# Finding the biaxial strain in the (11-20) plane that gives Al3InO6 (R3) a chosen mean nearest-neighbour distance

This search uses SevenNet-0+D3(BJ) in SevenNet to find the biaxial strain in the (11-20) plane at which Al3InO6 (R3) reaches a mean nearest-neighbour distance of 1.891 Å within 0.003 Å. Only a fixed set of settings is available for the runs, namely -1.5, 0, +1.5 and +3 %.

Our first calculation is at 0 %. The result is 1.899 Å. The result so far is too high. Since stretching a crystal usually moves its atoms apart, the next setting should lie on the side that corrects this, so we ran −1.5 %, which gave 1.886 Å. We were not able to reach the target within the tolerance. It lies between the results for −1.5 % and 0 %, two neighbouring settings, and no setting exists between them. The best we can report is −1.5 %, with 1.886 Å. A linear estimate places the target of 1.891 Å at about −0.9 %.